## The density of SnSe (rock salt) as a function of share of Sn replaced by Ca

The question here: at what share of Sn replaced by Ca does the density of SnSe (rock salt) reach 5.4 g/cm³, within 0.1 g/cm³? We answer it with PET-MAD-S 1.6 calculations in UPET 0.3.1. Calculations can be done at 0, 25, 50, 75 and 100 % and at no other settings.

A first run at 75 % comes out at 4.3 g/cm³.

The value is too low, and one run alone does not show the direction, so we add a run at 25 %. Result: 5.4 g/cm³. This lands close enough to 5.4 g/cm³, and we stop.